# How the biaxial strain in the (0001) plane sets the volume per atom of GaInP2 (P3m1)

Here we want to know what biaxial strain in the (0001) plane brings the volume per atom of GaInP2 (P3m1) to 22.4 Å³, within a tolerance of 0.1 Å³. Each step is a calculation with r2SCAN using VASP. In this tutorial, the only settings we can run are -3, -1.5, 0, +1.5 and +3 %.

To begin, a run at +1.5 % yields 23.5 Å³. So far the value is too high. Since stretching a crystal usually gives it more volume, the next setting should lie on the side this points to, so we try -1.5 %. It gives 22.4 Å³. Here the result matches the target of 22.4 Å³ within the tolerance, and the search ends.